Finding the pressure that gives InCu3 (P-3m1) a chosen lattice parameter a

We searched for the pressure that gave InCu3 (P-3m1) a lattice parameter a of 2.775 Å, within 0.002 Å. The calculations used WC in SIESTA. We could run the calculations at 0, 2, 4 and 6 GPa and at no other settings.

First we tried 0 GPa. That gave 2.808 Å. We had a value that was too high. The physics was clear: pressure usually shortens the lattice parameters. So 2 GPa came next. Its result was 2.795 Å. A linear estimate put the target at about 5.1 GPa. The next run used 6 GPa, the nearest setting. Result: 2.764 Å. From the last two runs, a straight line gave about 4.6 GPa. We took 4 GPa, the closest available. It gave 2.776 Å. The target was 2.775 Å, and this result fell within the tolerance. The search ended.